Which of 12 crystals that contain silver has an effective hole mass of 0.583 mₑ, within 0.060 mₑ? The effective hole mass is calculated with r2SCAN+rVV10 in the unnamed plane-wave code, one candidate at a time.

Each candidate has a band gap from earlier calculations. These are listed below.

| candidate | structure | band gap (eV) |
|---|---|---|
| Ag2ReCl6 | R-3 | 1.33 |
| AlGaAg2S4 | Ama2 | 0.61 |
| AgBP2S6 | C2 | 1.31 |
| Zn2AlAgTe4 | I-42m | 1.62 |
| AgCNO | Cm | 2.57 |
| Ag2WSe4 | I-42m | 1.16 |
| Ca2AlAgTe4 | I-42m | 2.02 |
| NaAgSe | P4/nmm | 0.52 |
| ScAgS2 | P3m1 | 1.77 |
| TaNbAg2O6 | R-3 | 1.85 |
| Cu3AgO2 | R-3m | 0.93 |
| Mg2AlAgS4 | I-42m | 2.93 |

The choice of the next candidate follows a trend from earlier results for crystals that contain silver: where the band gap is larger, the effective hole mass is mostly larger as well.

The first candidate is Ag2WSe4. Its effective hole mass comes out as 0.689 mₑ. Too high. A crystal with a smaller band gap is chosen, Cu3AgO2 (0.93 eV), and gives 0.528 mₑ. With 0.528 mₑ, Cu3AgO2 meets the target. The search ends after two runs.